We looked for a minimum direct gap of 0.992 eV, within 0.100 eV, among 13 crystals of space group P3m1. One candidate at a time was calculated with LDA in Quantum ESPRESSO 7.5. Structural relaxation was carried out earlier with a separate method, r2SCAN.

The table below gives the known mean atomic mass for each candidate.

```
candidate,mean atomic mass (u)
CdPbTe2,143.7
AlGaInP3,50.7
CdPbSeS,107.7
CdPbSe2,119.4
GeC,42.3
Zn2TeS,72.6
YScInN3,48.5
Mg4Se3S,45.8
AlGa5As2P4,54.1
Zn7CdO8,43.6
Al3GaB2N6,21.4
Zn2BeS3,39.3
AlIn3N4,53.4
```

Earlier results for crystals of space group P3m1 show that those with a higher mean atomic mass mostly have a smaller minimum direct gap. This trend guides the choice of candidates. The first candidate was YScInN3, with a minimum direct gap of 1.907 eV. Since the value was above the target, we chose a crystal with a higher mean atomic mass. The choice was Zn2TeS, at 72.6 u, which gave 0.226 eV. From the last two results, a linear estimate puts the target at a mean atomic mass of roughly 61.6 u. Among those left, AlGa5As2P4 is nearest with 54.1 u. It yielded 0.793 eV. Since the value was below the target, we chose a crystal with a lower mean atomic mass. The choice was AlGaInP3, at 50.7 u, which gave 0.936 eV. It is therefore the crystal that was looked for. The search required four runs.